### A target longitudinal speed of sound among crystals with the fluorite structure

We now seek, among 11 crystals with the fluorite structure, a crystal with a longitudinal speed of sound of 5.861 km/s, allowing 0.080 km/s. The longitudinal speed of sound is obtained with SevenNet-0 in SevenNet for one candidate after another.

The table below lists the mean nearest-neighbour distance of each candidate, as known from earlier calculations.

```
candidate  mean nearest-neighbour distance (Å)
ZrO2                                     2.230
CaF2                                     2.390
CoSi2                                    2.322
BaF2                                     2.717
AuBi2                                    3.062
CaCl2                                    2.924
NiSi2                                    2.354
SrCl2                                    3.053
CoGe2                                    2.457
CdF2                                     2.374
NiGe2                                    2.489
```

The choice is guided by what earlier results show for crystals with the fluorite structure: a larger mean nearest-neighbour distance usually comes with a lower longitudinal speed of sound.

The search starts with SrCl2. Its longitudinal speed of sound is 4.380 km/s.

To bring the value up, we move to a smaller mean nearest-neighbour distance and take CaCl2, at 2.924 Å. The calculation gives 4.644 km/s.

A straight line through the last two points meets the target at a mean nearest-neighbour distance of about 2.329 Å. The nearest candidate left, CoSi2 with 2.322 Å, gives 5.841 km/s.

With this, the crystal that matches the target of 5.861 km/s has been found.